Using PET-MAD-S 1.6 in UPET, we searched for the pressure at which W5Mo3 (P2) has a mean nearest-neighbour distance of 2.7219 Å, within 0.0030 Å. Only 0, 4, 8, 12 and 16 GPa are available as settings for the runs.

We started at 0 GPa. This gives 2.7391 Å.
It is known that pressure usually brings the atoms closer together. The result so far was too high, so the next setting was 4 GPa. This gave 2.7224 Å.
The result is close enough to 2.7219 Å, so no further runs were needed.